Tuning the maximum atomic spin moment of FeBC (P6_3mc) through the biaxial strain in the (11-20) plane

The maximum atomic spin moment of FeBC (P6_3mc) is to be brought to 2.52 μB, within 0.01 μB, by choice of the biaxial strain in the (11-20) plane. Runs at several settings are calculated with PBE in VASP. No settings other than -1, -0.5, 0, +0.5 and +1 % are accessible for the runs.

The first run is made at -0.5 %, and 2.49 μB is obtained. This is too low, and with one run it is not yet known which way to go. A second run is made at +0.5 %, giving 2.55 μB.

From a straight line through the last two results, the target is expected near 0.00 %. The run is made at 0 % and gives 2.52 μB. Since the tolerance is satisfied, the search stops at this point, after three runs.

A complete list of the runs described above is given in the following table, in order of execution.

| strain (%) | max. spin moment of an atom (μB) |
|---|---|
| -0.5 | 2.49 |
| 0.5 | 2.55 |
| 0 | 2.52 |